## The biaxial strain in the (0001) plane at which Ba2CuClO2 (R-3m) reaches a chosen density

We look for the biaxial strain in the (0001) plane that brings the density of Ba2CuClO2 (R-3m) to 4.686 g/cm³, allowing a deviation of 0.009 g/cm³. The runs are PBEsol calculations carried out in SIESTA. Calculations are available only at -2, -1, 0, +1 and +2 %, so the answer has to be chosen from among these settings.

Starting at 0 %, the result is 4.600 g/cm³.

We know that stretching a crystal usually lowers its density. With the value so far too low, this tells us to continue with −2 %, and that run yields 4.689 g/cm³.

The result agrees with 4.686 g/cm³ to within the tolerance, and no further runs are needed.

Interpolating between the runs, we estimate that a value of exactly 4.686 g/cm³ would lie at about −1.93 %.